## W2Se3S (P-3m1): determination of the pressure that yields a target minimum direct gap

For W2Se3S (P-3m1), the pressure is varied until the minimum direct gap comes within 0.007 eV of 1.230 eV, with each setting calculated in tblite 0.8.0 at the GFN1-xTB level. No setting other than 0, 0.5, 1 and 1.5 GPa can be used in a run.

At 0 GPa, a value of 1.132 eV is obtained in the first run. Because the first run was placed at the end of the available range and its value was too low, the search is restricted to the settings on one side. The next run uses 1 GPa, and 1.207 eV is obtained. A straight line through the last two runs reaches the target at about 1.31 GPa. The nearest available setting, 1.5 GPa, is used next and gives 1.243 eV. The search ends without a match. Between 1 GPa and 1.5 GPa, which are neighbours among the available settings, the target of 1.230 eV is crossed, yet both results fall outside the tolerance. 1.5 GPa comes closest, giving 1.243 eV. Linear interpolation places the target at about 1.32 GPa.